We seek a crystal with a band gap of 4.5 eV, within 0.2 eV, among 15 crystals that contain zirconium. Each candidate is calculated in turn with HSE03, using VASP. Before these calculations, all structures had been relaxed with r2SCAN.

For each candidate the mean atomic mass is known in advance, as listed below.

| candidate | structure | mean atomic mass (u) |
|---|---|---|
| BaCaZr2O6 | Amm2 | 45.59 |
| ZrHfSi2O8 | Immm | 37.82 |
| ZrO2 | P4_2/nmc | 41.07 |
| ZrC | zinc blende | 51.62 |
| ZrHfTi2O8 | Pmmm | 41.12 |
| SrZrO3 | I4/mcm | 45.37 |
| KScZr2O6 | Amm2 | 36.25 |
| ZrWSn2Se8 | C2/m | 95.35 |
| Zr2As2S | P-3m1 | 72.87 |
| ZrHf2W3N6 | P3 | 90.31 |
| ZrB2 | P6/mmm | 37.61 |
| Ba2ZrTiO6 | Pmm2 | 50.97 |
| ZrSnPb2O6 | P4mm | 72.03 |
| Zr2SiGeO8 | Imm2 | 34.26 |
| ZrC | WC type | 51.62 |

Earlier results for crystals that contain zirconium show that the mean atomic mass and the band gap mostly move in opposite directions. This trend guides the choice of candidates.

For the first candidate, ZrHf2W3N6, the band gap is 0.0 eV. The value falls short of the target, so the search moves to a lower mean atomic mass. The next candidate, BaCaZr2O6, has 45.59 u. It yields 4.6 eV. This crystal is therefore the one sought, and the search ends.